This section finds the biaxial strain in the (0001) plane at which the volume per atom of AlGaInSb3 (P3m1) comes to 32.454 Å³, within 0.040 Å³, using calculations with PBE in VASP. Calculations are available only at 0, +0.5, +1 and +1.5 %.

The search begins at 0 %, which gives 32.238 Å³. So far the value is too low. It is known that stretching a crystal usually gives it more volume, and this points to +1 % as the next setting. The calculation there gives 32.720 Å³. A straight line through the last two runs reaches the target at about +0.45 %. The nearest available setting is +0.5 %, which gives 32.479 Å³. Since the value is now within the tolerance, no further runs are needed. The search took three runs in all.